Search over strain along [001] under uniaxial stress for the density of Mo2TeS3 (Cm)

This section finds, by PBE+D3(BJ) calculations in GPAW, the strain along [001] under uniaxial stress at which the density of Mo2TeS3 (Cm) comes within 0.007 g/cm³ of 5.977 g/cm³. Calculations are available only at 0, +1, +2 and +3 %.

At 0 %, the calculation yields 6.065 g/cm³. The result is too high. The next setting, +1 %, was taken on the side indicated by the fact that stretching a crystal usually lowers its density. It gave 6.027 g/cm³.

By a linear estimate from the two latest runs, the target lies at about +2.3 %. The run is made at +2 %, the nearest possible setting, and gives 5.990 g/cm³. The value moved toward the target without reaching it, so the setting is taken further, to +3 %. Result: 5.953 g/cm³. Neither +2 % nor +3 % gives a result within the tolerance, although the target 5.977 g/cm³ lies between their results and no setting lies between them. The better of the two is +2 %, at 5.990 g/cm³. The linear estimate for the target is about +2.4 %.